Among 14 crystals of three elements, the aim is to find one with a formation energy of −0.4289 eV/atom, within 0.0500 eV/atom, calculating one candidate at a time with PBEsol in Quantum ESPRESSO.

Already known for all candidates, the mean atomic mass is collected in the table below.

```
candidate          mean atomic mass (u)
TiTaAl4 (Amm2)                    56.12
VMoN2 (P-3m1)                     43.73
MnCdTe2 (P3m1)                   105.64
Al3Sb2P (Imm2)                    59.24
Al4AsN3 (R3m)                     28.11
LiAgF2 (Cm)                       38.20
TaNbRh6 (P4/mmm)                 111.41
BaPd2As2 (P4/mmm)                100.00
LiInSe2 (I-42d)                   69.93
Fe2Ni3Pt3 (P-4m2)                109.13
TiAlW2 (P4/mmm)                  110.63
Zn5CoO6 (P3m1)                    40.15
KAgO2 (P2_1/c)                    44.74
HgGeTe2 (R-3m)                   132.10
```

Among crystals of three elements, a higher mean atomic mass has mostly gone with a higher formation energy in earlier results, and the choice of candidates follows this.

A first calculation for Al4AsN3 yields −0.9686 eV/atom. The result is too low, so the next candidate should have a higher mean atomic mass: Al3Sb2P, at 59.24 u, which gives −0.2412 eV/atom. A straight line through the last two results puts the target at a mean atomic mass of about 51.21 u. Of the candidates left, TiTaAl4 comes nearest at 56.12 u, and it gives −0.3446 eV/atom. The result is too high, so the next candidate should have a lower mean atomic mass: KAgO2, at 44.74 u, which gives −0.6414 eV/atom. Taken together, the four runs narrow the expected mean atomic mass of the wanted crystal to the range between 44.74 u and 56.12 u, with −0.4289 eV/atom as the aim. None of the candidates not yet tried lies in that range, so the search stops here. The closest value obtained was −0.3446 eV/atom, for TiTaAl4.